## A target ionisation energy for BN (zinc blende) and the thickness of a film with (110) faces that yields it

The task is to find the thickness of a film with (110) faces at which BN (zinc blende) has an ionisation energy of 7.411 eV. A deviation of 0.008 eV is allowed. Each run uses HSE06@PBE in GPAW. These calculations start from structures relaxed with PBE. Only a fixed set of settings is available. These are 5.1, 6.4, 7.7 and 9 Å.

We begin with 6.4 Å. This gives 7.509 eV.

We are above the target. With one run, the trend is unknown. The next run is at 5.1 Å and gives 7.410 eV.

The tolerance is met. The search took two runs in total.